## The lattice parameter c of Ti4AlRu5 (P4/mmm) and the share of Ti replaced by Hf needed to hit the target

I wanted to find the share of Ti replaced by Hf at which Ti4AlRu5 (P4/mmm) has a lattice parameter c of 15.211 Å (tolerance 0.009 Å), so I ran the unnamed code with HSE12s at several settings. The settings available to me are 0, 5, 12.5 and 25 %, and nothing in between.

The first calculation was at 25 %. It came out at 15.297 Å. The value from my first run was too high, and that run had used the last setting available in that direction. That left one side only, so I tried 12.5 % and got 15.216 Å. This meets the target of 15.211 Å within the tolerance, and I ended the search after two runs.